For Ge3Sn5 (P-43m), the question is which biaxial strain in the (001) plane gives a mean nearest-neighbour distance of 2.670 Å within 0.002 Å. It is answered with PBEsol calculations, run in VASP 6.6.1. Only the settings -2.4, -1.2, 0, +1.2 and +2.4 % are available for runs.

At +1.2 %, the first run yields 2.692 Å.
Here the value is too high, and stretching a crystal usually moves its atoms apart. This points to −1.2 % as the next setting, which yields 2.670 Å.
Since this falls within the tolerance, the search is complete after two runs.